# Density of Li2TaNbO6 (R-3) as a function of biaxial strain in the (0001) plane

The goal is the biaxial strain in the (0001) plane at which Li2TaNbO6 (R-3) has a density of 5.82 g/cm³, to within 0.02 g/cm³. Runs use PBE in VASP 6.6.1. Settings available for runs: -1, 0, +1 and +2 %. Intermediate values are not covered.

At 0 %, the calculation gives 5.87 g/cm³. The current result is too high, and stretching a crystal usually lowers its density. The search therefore moves to +1 % and obtains 5.79 g/cm³. Neither 0 % nor +1 % gives a result within the tolerance, although the target 5.82 g/cm³ lies between them and no setting lies in between. Of the two, +1 % is closer, with 5.79 g/cm³. A linear estimate places the target at about +0.6 %.